This search determines the biaxial strain in the (001) plane that brings the mean nearest-neighbour distance of ZnTe (zinc blende) to 2.670 Å (tolerance 0.001 Å). Each run is a PBE calculation in VASP. Runs are available only at -0.75, 0, +0.75 and +1.5 %.

Run 1 at 0 %: 2.676 Å. The last result is too high. Given that stretching a crystal usually moves its atoms apart, the search continues with −0.75 %. The result there is 2.670 Å. The result matches the target of 2.670 Å within the tolerance, so the search stops after two runs.